This part of the data set records a search for the share of Ga replaced by B that brings the lattice parameter a of AlGa3In2As6 (Cm) to 12.4457 Å, to within 0.0500 Å, using calculations with LDA in GPAW 26.7.0. Runs can be carried out at 0, 33.3, 66.7 and 100 % and at no other settings.

At 66.7 %, the starting point, the calculation yields 12.8176 Å. The result is too high, but one run cannot show which way the setting should change, so the next calculation is done at 33.3 %. It gives 13.0632 Å.

The result moved in the wrong direction, so the next calculation is placed on the opposite side, at 100 %. It gives 12.4504 Å. This meets the target of 12.4457 Å within the tolerance, and the search stopped after three runs in total.

The following table records each of the runs described above, kept in the order in which they were made.

```json
[
  {"share replaced (%)": 66.7, "a (Å)": 12.8176},
  {"share replaced (%)": 33.3, "a (Å)": 13.0632},
  {"share replaced (%)": 100, "a (Å)": 12.4504}
]
```